## Screening films that contain gallium for a target ionisation energy

The goal was to identify which of 11 films that contain gallium has an ionisation energy of 4.220 eV to within 0.080 eV. For this purpose, the ionisation energy was calculated with HSE06 in the unnamed plane-wave code, one candidate after another. The table below lists the band gap of each candidate, as known from earlier calculations.

```
candidate          crystal structure    film  band gap (eV)
Ga2In2Te5S(010)                   Cm   8.3 Å          2.130
SrAlGaS4(100)                 P4/nbm  11.0 Å          3.953
Ga2O3(010)                      Pbcn   7.5 Å          2.651
Al2Ga3SbP4(11-20)                R3m   3.9 Å          2.535
Zn2GaNO2(100)                 Cmc2_1   9.6 Å          2.888
GaBiTeO6(11-20)                 P312   5.2 Å          3.809
GaBiO3(001)                     Pcca   5.0 Å          3.625
NbGaO4(001)                     P2/c   7.4 Å          4.269
RbGaSbH(11-20)                  P3m1   4.4 Å          1.820
ZnGaAgSe3(010)                    Cm   4.0 Å          2.871
TaGaO4(001)                     P2/c   9.9 Å          4.577
```

Since earlier results for films that contain gallium show that a higher ionisation energy is mostly found where the band gap is larger, the search was directed accordingly. The search started with GaBiTeO6(11-20), whose ionisation energy comes out as 8.130 eV. The value exceeds the target, and we therefore selected RbGaSbH(11-20), whose band gap of 1.820 eV is smaller. Its calculation gives 4.171 eV. This candidate is accordingly the crystal in question, which brought the search to an end.